We look for the biaxial strain in the (10-10) plane that brings the volume per atom of BN (wurtzite) to 6.011 Å³, with a tolerance of 0.020 Å³, using GFN1-xTB calculations in tblite. The runs are restricted to -1, 0, +1 and +2 %, and no other settings can be used.

The first run, at 0 %, gives 5.907 Å³. The current value is too low, and stretching a crystal usually gives it more volume. This points towards +2 %, where the result is 6.114 Å³. A straight line through the last two runs reaches the target at about +1.0 %. The nearest available setting is +1 %, which gives 6.010 Å³. As this falls within the tolerance, we stop the search, having made three runs in total.